We now seek, among 13 crystals of space group P4/mmm, a crystal with a maximum zone-centre phonon frequency without LO shift of 654.77 cm⁻¹, allowing 20.00 cm⁻¹. The maximum zone-centre phonon frequency without LO shift is obtained with MACE-MPA-0 in MACE for one candidate after another.

For every candidate the mean atomic mass is already known, and the table below lists it.

```json
[
  {"candidate": "Sr2ZrRuO6", "mean atomic mass (u)": 46.4},
  {"candidate": "La2PN", "mean atomic mass (u)": 80.7},
  {"candidate": "ScNbPb2O6", "mean atomic mass (u)": 64.8},
  {"candidate": "Hf5CrN6", "mean atomic mass (u)": 85.7},
  {"candidate": "NbCo2Rh", "mean atomic mass (u)": 78.4},
  {"candidate": "TiVB2", "mean atomic mass (u)": 30.1},
  {"candidate": "KYNb2O6", "mean atomic mass (u)": 41.0},
  {"candidate": "HfNbSn2O6", "mean atomic mass (u)": 60.5},
  {"candidate": "ZrPbSeO2", "mean atomic mass (u)": 81.9},
  {"candidate": "LiInSe", "mean atomic mass (u)": 66.9},
  {"candidate": "KLaRu2O6", "mean atomic mass (u)": 47.6},
  {"candidate": "CoNi6Pt", "mean atomic mass (u)": 75.8},
  {"candidate": "Co3Pt2Mo5", "mean atomic mass (u)": 104.7}
]
```

Earlier results for crystals of space group P4/mmm show that those with a higher mean atomic mass mostly have a lower maximum zone-centre phonon frequency without LO shift. This guides the choice of the next candidate. Starting with NbCo2Rh, we find a maximum zone-centre phonon frequency without LO shift of 223.12 cm⁻¹. To bring the value up, we move to a lower mean atomic mass and take TiVB2, at 30.1 u. The calculation gives 661.90 cm⁻¹. This crystal is therefore the one we were looking for.